Which of 11 crystals of space group R-3m has an effective hole mass of 0.343 mₑ, within 0.040 mₑ? The effective hole mass is calculated with PBE+D3(BJ) in VASP for one candidate at a time. For each candidate, the band gap is known from earlier calculations and is given below.

| candidate | band gap (eV) |
|---|---|
| CdPtCl6 | 1.672 |
| HfIN | 0.932 |
| ZrBrN | 1.435 |
| Tl2O | 0.387 |
| CdPbI4 | 1.885 |
| GeC | 0.452 |
| MgIn2Se4 | 0.406 |
| MgAl2S4 | 2.055 |
| Bi2S3 | 0.570 |
| LiInCl4 | 2.054 |
| CdPtH6 | 2.855 |

Earlier results for crystals of space group R-3m show that those with a larger band gap mostly have a larger effective hole mass. This guides the choice of candidates.

For Tl2O, the first candidate, the calculation gives 0.143 mₑ. To raise the value, the next candidate is Bi2S3, with a larger band gap of 0.570 eV. Its result is 0.339 mₑ. This is the crystal that was looked for, and the search ends.